The target is a minimum direct gap of 3.36 eV for Li2Se (antifluorite), with a tolerance of 0.01 eV. The setting varied is the biaxial strain in the (111) plane. Each run uses PBEsol in GPAW. Calculations could be carried out at -2, -1, 0, +1 and +2 % and at no other settings.

A first calculation at 0 % returns 3.30 eV. This undershoots the target. To learn which way to move, we try −1 %. The result is 3.33 eV. By a linear estimate, the target lies at roughly −2.0 %. The run is made at −2 %, the nearest available setting. It returns 3.36 eV. This is close enough to the target value of 3.36 eV. The search therefore ends.